## Al2AsP (P-4m2) with the strain along [001] under uniaxial stress varied to match a required uniaxial stress

Task: find the strain along [001] under uniaxial stress that gave Al2AsP (P-4m2) a uniaxial stress of −1.734 GPa, to within 0.200 GPa. The calculations were done with PBE in SIESTA. Runs could be carried out only at -3, -1.5, +1.5 and +3 %, so the search was restricted to these settings.

A first run was made at +3 %. It gave 2.476 GPa.

The result so far was too high. Since more stretching needs more tensile stress, the next run used −1.5 %, which gave −1.185 GPa.

Moving the right way but not far enough, we took a further step to −3 %. It gave −2.238 GPa.

Between −3 % and −1.5 % there were no further settings to try. The target, −1.734 GPa, lay between their results, and both missed it by more than the tolerance. The closest result was −2.238 GPa, from −3 %. A linear interpolation reached the target at about −2.3 %.